This section determines the pressure at which the lattice parameter a of RbYS2 (R-3m) reaches 4.008 Å, within 0.003 Å. The question is answered by calculations with PET-OMAD-S in UPET. For this purpose, computations are limited to the values 0, 0.5, 1 and 2 GPa.

An initial calculation at 0 GPa yields 4.017 Å. The result so far is too high. The relation that pressure usually shortens the lattice parameters determines the side on which the search continues, and the calculation at 1 GPa yields 3.989 Å. A linear estimate based on the last two results places the target near 0.32 GPa. The run is therefore made at 0.5 GPa, the closest available setting, and yields 4.003 Å. No available setting reproduces the target of 4.008 Å within the tolerance. It lies between the results for the neighbouring settings 0 GPa and 0.5 GPa, of which 0.5 GPa comes closer, giving 4.003 Å. A straight line through the two results reaches the target at approximately 0.32 GPa.